Width of the top valence band of BeTe (zinc blende) as a function of isotropic strain

Using PBE in the unnamed plane-wave code, I searched for the isotropic strain at which BeTe (zinc blende) has a width of the top valence band of 2.75 eV, within 0.01 eV. I can only run the calculation at the following settings: -3, -2.5, -2, -1.5, -0.5, 0, +0.5, +1, +1.5, +2, +2.5 and +3 %.

At 0 %, the first run gives 3.12 eV. Too high, but from one run alone I could not tell which way to move. A second run at -2.5 % gives 3.49 eV. A straight line through the two latest runs points to about +2.50 %. The nearest available setting is +2.5 %, where I obtained 2.79 eV. The linear estimate from the last two runs is about +2.79 %. I used +3 %, the nearest setting available, and it gives 2.73 eV. The search ends here without a match. +2.5 % and +3 % are neighbours among the available settings, and 2.75 eV lies between their results. Neither result is within the tolerance. Of the two, +3 % comes closest with 2.73 eV. A linear interpolation places the target at about +2.83 %.